### SiGe (Ama2): finding the strain along [100] under uniaxial stress that gives a chosen maximum zone-centre phonon frequency without LO shift

Using PBEsol in GPAW, I searched for the strain along [100] under uniaxial stress that brings the maximum zone-centre phonon frequency without LO shift of SiGe (Ama2) to 472.8 cm⁻¹, within 0.7 cm⁻¹. Runs can be done at -1.6, -0.8, 0, +0.8 and +1.6 % and at no other setting.

At 0 %, the first run gave 468.7 cm⁻¹. The value is too low, and one run alone does not show the direction. A second run at +0.8 % gave 465.3 cm⁻¹.

A linear estimate from the last two runs points to about −0.96 %. I used −0.8 %, the closest available setting, and it gave 473.1 cm⁻¹. Since this lies within the tolerance, no further runs were needed. The search took three runs in total.

The runs described above appear in the table below, earliest first.

```
strain (%)  max. phonon at Γ, no LO shift (cm⁻¹)
0                                          468.7
0.8                                        465.3
−0.8                                       473.1
```